Out of 13 crystals of space group Pmm2, I want one whose shear modulus comes to 22.25 GPa within 1.00 GPa. The calculations use LDA in CP2K, and I do them for one candidate at a time.

From earlier calculations I already have the formation energy of every candidate. They are listed here.

```
candidate	formation energy (eV/atom)
Si7Sn	0.060
B4SbAsP2	-0.074
Al2GaInSb4	-0.155
CdHgTeS	-0.328
AlGa7Sb8	-0.153
HgPb3Te3S	-0.305
GaInSbP	-0.150
Al2In2SbAsP2	-0.297
ZnCdSeS	-0.683
ZnSn3O4	-1.320
Zn3HgTe3S	-0.419
Si4Ge6SnPb	0.081
In3BAs2P2	-0.016
```

I picked the candidate using earlier results for crystals of space group Pmm2, where the shear modulus is mostly higher when the formation energy is higher.

The first calculation, for Zn3HgTe3S, gives a shear modulus of 23.88 GPa. Above the target, so next comes ZnCdSeS, whose formation energy is lower at −0.683 eV/atom. It gives 23.93 GPa. The result for ZnCdSeS moved away from the target, against the rule of thumb, so formation energy is not the only factor. I continue the search. Since the result is above the target, I picked a crystal with a lower formation energy: ZnSn3O4, at −1.320 eV/atom. It gives 21.86 GPa. That is within tolerance of the target, so this is the crystal the search was for.